### Target maximum zone-centre phonon frequency without LO shift among crystals of space group C2

The search covers 10 crystals of space group C2, with a target maximum zone-centre phonon frequency without LO shift of 744.87 cm⁻¹ and a tolerance of 30.00 cm⁻¹. The maximum zone-centre phonon frequency without LO shift of one candidate at a time is calculated with PBEsol in VASP.

The table lists the volume per atom of the candidates, as obtained in earlier calculations.

```
candidate	volume per atom (Å³)
Nb3AsP2	16.1
SiGeS2O2	18.7
Si3Ge2SnN8	11.0
Si2SnO6	14.1
AgAsO2	16.2
Li4YTaO6	10.1
AlAgAs2P2	20.4
B3AsO6	10.9
TiC2O6	9.8
TiSn2O6	12.8
```

The choice of candidates follows a trend seen in earlier results for crystals of space group C2, where a larger volume per atom mostly goes with a lower maximum zone-centre phonon frequency without LO shift.

Candidate 1 is B3AsO6, and the result is 1467.96 cm⁻¹. The value lies above the target, so AlAgAs2P2, whose volume per atom is larger at 20.4 Å³, is calculated next. It gives 394.42 cm⁻¹. The linear estimate from the last two results is a volume per atom of about 17.3 Å³. AgAsO2, with 16.2 Å³, is the nearest remaining candidate. Its result is 740.64 cm⁻¹. This matches the target within the tolerance, so this crystal is the one sought.